For ZrSeS (single layer), the question is which share of Se replaced by Te gives a mean nearest-neighbour distance of 2.6159 Å, to within 0.0020 Å. It is answered with PET-OMat-S calculations in UPET. Runs can be performed only at 0, 25, 50 and 75 %.

First run: 2.6509 Å at 50 %. As the value is too high and the direction is not yet known, the next run is at 25 %. It yields 2.6302 Å. A linear estimate from the last two runs puts the target near 8 %. The closest setting available, 0 %, gives 2.6160 Å. That meets the target of 2.6159 Å within the tolerance, and the search stops after three runs.